Find the thickness of a film with (110) faces at which HgSe (zinc blende) has a minimum direct gap of 1.0 eV, within 0.1 eV. The runs use HSE06 in VASP. Before these calculations, the crystal structures were relaxed with r2SCAN. Only the settings 4.3, 8.7, 13 and 17.4 Å can be used for runs.

Run 1, at 17.4 Å, gives 0.7 eV. Since the first run sat at the end of the range and came out too low, the search can move in one direction only. Step: 8.7 Å, giving 1.3 eV. The results at 8.7 Å and 17.4 Å bracket the target. The next run is at 13 Å, in between, and gives 0.9 eV. Close enough to 1.0 eV, within the tolerance. Done.

The table below collects each run in turn, from first to last.

```
thickness (Å)  minimum direct gap (eV)
17.4                               0.7
8.7                                1.3
13                                 0.9
```